# Adjustment of the biaxial strain in the (001) plane to reach a chosen volume per atom for Si5Ge3C2 (I-4m2)

This workflow searches for the biaxial strain in the (001) plane that brings the volume per atom of Si5Ge3C2 (I-4m2) to 17.207 Å³ (tolerance 0.030 Å³). Each run is a PBE calculation in Quantum ESPRESSO. No intermediate settings are available, as runs are limited to 0, +1, +2 and +3 %.

The first run, at 0 %, gives 16.562 Å³. At this point the result is too low. It is known that stretching a crystal usually gives it more volume, so the search moves to +2 %, obtaining 16.988 Å³.

A linear estimate from the last two results puts the target at roughly +3.0 %, so the next run is at +3 %. It gives 17.204 Å³. The result is close enough to 17.207 Å³, and the search stops here after three runs.

All runs from this workflow are summarised in the following table, in order of execution.

\begin{tabular}{lr}
\hline
strain (\%) & volume per atom (Å³) \\
\hline
0 & 16.562 \\
2 & 16.988 \\
3 & 17.204 \\
\hline
\end{tabular}